This search looks for a volume per atom of 16.512 Å³, within 0.700 Å³, among 14 crystals that contain aluminium, calculating one candidate at a time with PBEsol in the unnamed code.

The table lists the known mean atomic mass of each candidate.

```
candidate	mean atomic mass (u)
AlIn2Sb2N (P3m1)	85.69
Al3InCo2Ni2 (I4mm)	53.88
Ba10Al10InSb (Pmm2)	85.44
GaAlP2 (P4/mmm)	39.66
HfAl3 (I4/mmm)	64.86
Al4GaAs5 (R3m)	55.23
Sr4AlGa3Ge4 (P-6m2)	73.10
Ti2Al5Ni2Rh5 (P4mm)	61.61
SrAlGaSe4 (P4/nbm)	71.46
Al3InO6 (R3)	29.18
Al2CuRu3 (P4/mmm)	70.12
Al2GaIn2Sb4As (C2)	91.53
Al4SeC2S (I-4)	30.37
Al2Si (P6_222)	27.35
```

For crystals that contain aluminium, earlier results show mean atomic mass and volume per atom mostly rising together. A higher mean atomic mass therefore points to a larger volume per atom. Candidate one is Al3InCo2Ni2, at 12.358 Å³. Since the result lies below the target, HfAl3 comes next, with a higher mean atomic mass of 64.86 u. Its value is 16.911 Å³. This crystal is the one sought, and the search ends.